Among 12 crystals that contain cadmium, we look for one with a formation energy of −1.215 eV/atom within 0.090 eV/atom, calculating the formation energy with PBEsol in VASP for one candidate at a time. The table below lists the known mean atomic mass of every candidate.

```
candidate   structure  mean atomic mass (u)
CdB          P6_3/mmc                    62
Zn3CdO4          Imm2                    47
In2CdSe4        I-42m                    94
ZnCdSn2O4        Pmm2                    60
CdSnBiP           R3m                   118
La2CdNiO6          R3                    54
Ti2Cd          I4/mmm                    69
Mg2CdPbF8      I4/mmm                    43
Cd4HgSe5          R3m                   105
CaZn5CdCo5       P3m1                    65
ZrCdSeO2       P4/mmm                    63
HfCd3          I4/mmm                   129
```

Earlier results establish a rule that holds for crystals that contain cadmium: the mean atomic mass and the formation energy mostly rise together. This rule steers the search. The search starts at HfCd3, whose formation energy is 0.116 eV/atom. This is too high, so we turn to a crystal with a lower mean atomic mass: In2CdSe4, with 94 u, which gives −0.534 eV/atom. To bring the result down, we take a crystal with a lower mean atomic mass, namely Ti2Cd at 69 u. Its result is −0.097 eV/atom. With Ti2Cd, the search moves away from the target instead of toward it, so the mean atomic mass is not the only factor. Since the result is too high, the next candidate has a lower mean atomic mass. We choose Mg2CdPbF8 (43 u) and obtain −2.769 eV/atom. Drawing a straight line through the two latest results, we expect the target at a mean atomic mass of about 58 u. We take ZnCdSn2O4, at 60 u the closest left, and obtain −1.154 eV/atom. This crystal meets the target of −1.215 eV/atom, and the search stops.